The question is which of 10 crystals of three elements has a band gap of 4.1 eV, within 0.2 eV. The band gap is calculated for one candidate at a time with PBEsol in VASP 6.6.1.

Earlier calculations already give the formation energy for every candidate. These values are collected in the following table.

```
candidate,structure,formation energy (eV/atom)
Ga5In3Sb8,I-4m2,-0.07
ZnAl2O4,spinel,-2.74
Hf4AlN3,P6_3/mmc,-1.61
NaLi5Bi2,P3m1,-0.51
HfSn3O8,P2/m,-2.24
Sc2AsN,P3m1,-1.09
LuVS4,I4_1/amd,-1.17
LuYO3,Pnma,-3.59
LiNbF6,R-3,-3.17
CoPtW2,Pmm2,-0.10
```

Among crystals of three elements, the formation energy and the band gap have mostly moved in opposite directions in earlier results: where the formation energy is higher, the band gap is usually smaller. The search uses this as a guide.

1. The first candidate is Ga5In3Sb8, and its band gap comes out as 0.0 eV.
2. Too low, so I pick HfSn3O8, whose formation energy is lower at -2.24 eV/atom. Its result is 1.6 eV.
3. That is too low, so the next candidate should have a lower formation energy: LuYO3, with -3.59 eV/atom. It gives 4.2 eV.

This is the crystal that was looked for, so the search ends here.